For Cs2Zn3SeN2 (P6/mmm), the pressure is sought at which the lattice parameter c equals 6.742 Å within 0.040 Å. All runs use PBE in GPAW. Of all possible settings, only 0, 1.5, 3 and 4.5 GPa are covered by calculations.

The first run, at 0 GPa, gives 7.128 Å. At this point the value is too high. From physics, pressure usually shortens the lattice parameters, so 1.5 GPa comes next, with a result of 6.736 Å. With that, the result lies within the tolerance, and the search stops after two runs. An exact value of 6.742 Å corresponds, by interpolation, to about 1.48 GPa.